Finding the strain along [100] under uniaxial stress at which HfCd2Cu4SnS8 (Amm2) reaches a set uniaxial stress

The aim is the strain along [100] under uniaxial stress at which the uniaxial stress of HfCd2Cu4SnS8 (Amm2) comes to -0.9 GPa, within 0.1 GPa. The runs use PET-MAD-S 1.6+D3(BJ) in UPET. Calculations are available only at -1.6, -0.8, +0.8 and +1.6 %.

The search starts at +1.6 %, which gives 1.0 GPa.

So far the result is too high. Because more stretching needs more tensile stress, the search moves to +0.8 %. The result there is 0.5 GPa.

The linear estimate from the last two runs is about -1.44 %. The closest setting available is -1.6 %, which gives -1.0 GPa.

The result lies close enough to -0.9 GPa, within the tolerance, and the search is complete.